Search for the biaxial strain in the (0001) plane that brings the in-plane stress of W2MoN3 (P3m1) to −9.255 GPa, within 0.800 GPa, using PBE calculations in VASP 6.6.1. We are restricted to -2, -1, +1 and +2 %. Any other setting cannot be run.

Run 1, at −1 %, gives −4.306 GPa. The result is too high, and more stretching needs more tensile stress. Moved to −2 % accordingly, which gives −9.038 GPa. Inside the tolerance, so search finished. Total: two runs.